The question is which of 15 crystals that contain lithium reaches a minimum direct gap of 4.99 eV, give or take 0.20 eV. Each candidate gets its own HSE06@PBE calculation in GPAW. All structures had already been relaxed with PBEsol before these calculations. We already have the mean atomic mass for every candidate, listed below.

| candidate | mean atomic mass (u) |
|---|---|
| Li6SbAsO8 (P2) | 22.9 |
| Cs2LiIrC6N6 (Fm-3m) | 38.8 |
| SrLi2SnS4 (I-42m) | 43.6 |
| LiAgF2 (P6_3/mmc) | 38.2 |
| Li5BiO (F-43m) | 37.1 |
| Na3LiS4 (P-6m2) | 25.5 |
| LiF (wurtzite) | 13.0 |
| Li2TlBiCl6 (Fm-3m) | 64.0 |
| Li2O (antifluorite) | 10.0 |
| Li2NbSbO6 (R-3) | 32.5 |
| CaLiP (P-62m) | 26.0 |
| LiNbO3 (P4/mbm) | 29.6 |
| BaLiAs (P-6m2) | 73.1 |
| LiNb2AgO6 (R32) | 39.7 |
| LiGaO2 (R-3m) | 27.2 |

Here's a helpful pattern: among crystals that contain lithium, the mean atomic mass and the minimum direct gap tend to move in opposite directions. A higher mean atomic mass mostly means a smaller minimum direct gap. First up is LiAgF2: 3.94 eV. This is too low. A crystal with a lower mean atomic mass is next. This is LiNbO3, with a mean atomic mass of 29.6 u. It gives 4.00 eV. Since the result is below the target, we pick Na3LiS4 with its lower mean atomic mass of 25.5 u. That gives 2.20 eV. So Na3LiS4 took us further from the target, even though mean atomic mass said otherwise. Mean atomic mass is only a rough guide, and the search continues. Since the result is below the target, we pick Li2O with its lower mean atomic mass of 10.0 u. That gives 7.10 eV. Fitting a straight line through the last two results, we'd want a mean atomic mass of roughly 16.7 u. LiF comes closest among the rest at 13.0 u. It gives 9.85 eV. So LiF took us further from the target, even though mean atomic mass said otherwise. Mean atomic mass is only a rough guide, and the search continues. Since the result is above the target, we pick Li6SbAsO8 with its higher mean atomic mass of 22.9 u. That gives 5.12 eV. This one meets the target of 4.99 eV within the tolerance, which makes it the crystal we were after.